The question is at which pressure the density of MgZn2O3 (P6_3mc) reaches 5.10 g/cm³, within 0.02 g/cm³. I approached it with PBEsol calculations in VASP. No settings other than 0, 3, 6 and 12 GPa can be used for the runs.

At 0 GPa, the calculation gives 4.74 g/cm³. Because pressure raises the density, and the current value is too low, the appropriate next step is 6 GPa. The run there gives 4.93 g/cm³. A straight line through the last two runs reaches the target at about 11.4 GPa. The nearest available setting is 12 GPa, which gave 5.11 g/cm³. That is close enough to the target of 5.10 g/cm³, and the search concludes after three runs.

For reference, the table below lists all runs described above, in the order in which they were made.

```
pressure (GPa)	density (g/cm³)
0	4.74
6	4.93
12	5.11
```